## Tuning the Fermi velocity of WMoN2 (P-3m1) by biaxial strain in the (0001) plane

We search for the biaxial strain in the (0001) plane that brings the Fermi velocity of WMoN2 (P-3m1) to 7.22 ×10⁵ m/s ± 0.01 ×10⁵ m/s, using PBE in Quantum ESPRESSO. The accessible settings are limited to -1, -0.5, 0, +0.5 and +1 %.

We start at +0.5 % and obtain 7.19 ×10⁵ m/s. The value is below the target. To see the direction of change, the next run is at +1 %, which gives 7.13 ×10⁵ m/s. The step went the wrong way, so we try the other side, at 0 %, and obtain 7.22 ×10⁵ m/s. With the result this close to 7.22 ×10⁵ m/s, within the tolerance, no further runs are needed. The search took three runs.